Which share of In replaced by Al brings the volume per atom of YSc4In3N8 (Pm) to 11.969 Å³ within 0.090 Å³? Runs with PBE in CP2K 2026.2 answer this. The search is limited to 0, 33.3, 66.7 and 100 %. Runs at other settings are not possible.

First run: 100 %, giving 10.866 Å³. The first run used an end setting and gave a value that was too low. Only settings on one side remain. The next is 33.3 %, which gives 12.030 Å³. The result meets the tolerance. We stop here.